Which of 8 crystals of space group Cm that contain sulfur has a band gap of 1.19 eV, within 0.03 eV? We calculate the band gap one candidate at a time with PBE in PySCF. Prior relaxation of the structures used PBEsol.

Each candidate's mean atomic mass, known in advance, is given in the table.

<table>
<tr><th>candidate</th><th>mean atomic mass (u)</th></tr>
<tr><td>CsK3SeS5</td><td>48.9</td></tr>
<tr><td>Ge6Te2Se3S</td><td>80.0</td></tr>
<tr><td>Sn2SeS</td><td>87.1</td></tr>
<tr><td>GeSnSb4S8</td><td>66.8</td></tr>
<tr><td>Zn4Te2SeS</td><td>78.5</td></tr>
<tr><td>CsK3Se2S4</td><td>53.6</td></tr>
<tr><td>CsK3S6</td><td>44.3</td></tr>
<tr><td>SnSeS</td><td>76.6</td></tr>
</table>

Among crystals of space group Cm that contain sulfur, previous calculations indicate that those with a higher mean atomic mass tend to have a smaller band gap. The search uses this trend.

Starting with Sn2SeS, we obtain a band gap of 0.57 eV. The value is too low. Next comes SnSeS, with a lower mean atomic mass of 76.6 u, giving 0.45 eV. The rule of thumb fails for SnSeS, whose result moved away from the target. The mean atomic mass alone does not decide the outcome. To raise the result, the search moves to a lower mean atomic mass with CsK3SeS5 (48.9 u), which gives 1.18 eV. This crystal meets the target of 1.19 eV within the tolerance, so the search stops here.